### Finding a crystal with a set effective hole mass among crystals of four elements

The question is which of 10 crystals of four elements has an effective hole mass of 1.007 mₑ, within 0.050 mₑ. The effective hole mass is calculated with PBEsol in GPAW 26.7.0, one candidate at a time. Earlier calculations give the band gap for every candidate. The table lists them.

\begin{tabular}{lrr}
\hline
candidate & structure & band gap (eV) \\
\hline
ScInC3N6 & Cm & 1.49 \\
AlGa8InAs10 & P-4 & 0.44 \\
Zn5CdSe3S3 & Cm & 1.36 \\
GaInCdTe4 & I-4 & 0.93 \\
Rb2GaInSe4 & I-42m & 1.93 \\
YScAg2S4 & Cmm2 & 0.98 \\
CsPbI2Cl & Pmmm & 2.19 \\
Y2TlCuS4 & Cmcm & 0.72 \\
CdPbSb4O12 & P-31m & 1.77 \\
HfSiGe2O8 & Cmmm & 2.25 \\
\hline
\end{tabular}

The choice of candidates relies on earlier results for crystals of four elements. There, the effective hole mass mostly rises with the band gap. Those with a larger band gap mostly have a larger effective hole mass. Run 1: Zn5CdSe3S3. Result: 0.320 mₑ. Since the value is too low, CsPbI2Cl follows. Its band gap of 2.19 eV is larger. The calculation gives 0.439 mₑ. The value lies below the target. So the next candidate should have a larger band gap. HfSiGe2O8 is chosen, at 2.25 eV. Its result is 1.697 mₑ. Outcome: no crystal found. Range expected for the band gap: 2.19 eV to 2.25 eV. This range follows from the results so far and the search rule. No untried candidate lies within it. Closest result: 0.439 mₑ, obtained for CsPbI2Cl. Runs made in total: three runs.